A survey of crystals of space group P2 in pursuit of a target Young's modulus

One at a time, 14 crystals of space group P2 are examined with SevenNet-l3i5+D3(BJ) in SevenNet to find a crystal whose Young's modulus comes to 37.1 GPa, within 5.0 GPa. The table below lists the candidates together with their volume per atom, as obtained in earlier calculations.

```
candidate	volume per atom (Å³)
ScVCl8	24.39
YTaBr4Cl4	30.84
HfTiCl8	25.88
ScNbCl8	26.61
HfTiBr8	30.72
TiSiO4	15.29
LaYTa2O8	13.10
LaScTa2O8	12.87
ZrHfCl8	27.50
ZrHfCl4F4	22.33
HfTiI8	37.57
YScTa2O8	12.31
HfSiO4	15.26
HfTiF8	14.60
```

For crystals of space group P2, earlier work suggests a general tendency: where the volume per atom is larger, the Young's modulus is mostly lower. The search makes use of this.

1. Calculated first, ScVCl8 has a Young's modulus of 13.5 GPa.
2. The result falls short of the target, and the search turns to a smaller volume per atom. The choice is ZrHfCl4F4, at 22.33 Å³, which yields 12.6 GPa.
3. The result for ZrHfCl4F4 moved away from the target, against the rule of thumb, so the volume per atom is evidently not all that counts. The search continues. With the value below the target, TiSiO4 is chosen for its smaller volume per atom of 15.29 Å³. Its result is 37.4 GPa.

This crystal is therefore the one sought, and the search ends here.